# Biaxial strain in the (0001) plane and the density of Hg2TeS (P3m1)

The task is to find the biaxial strain in the (0001) plane that brings the density of Hg2TeS (P3m1) to 7.679 g/cm³. A deviation of up to 0.007 g/cm³ is accepted. We use PBEsol in VASP. The calculations can be done at -0.5, 0, +0.5 and +1 % only.

A first run at 0 % gives 7.771 g/cm³. The current result is too high. Because stretching a crystal usually lowers its density, the search turned to +0.5 %, which gave 7.725 g/cm³. The last two runs define a straight line. It meets the target near +1.00 %. The nearest setting we can use is +1 %, which gives 7.680 g/cm³. This matches the target within the tolerance, so the search ends after three runs.

The table shows the full set of runs in their original order.

```
strain (%)  density (g/cm³)
0                     7.771
0.5                   7.725
1                     7.680
```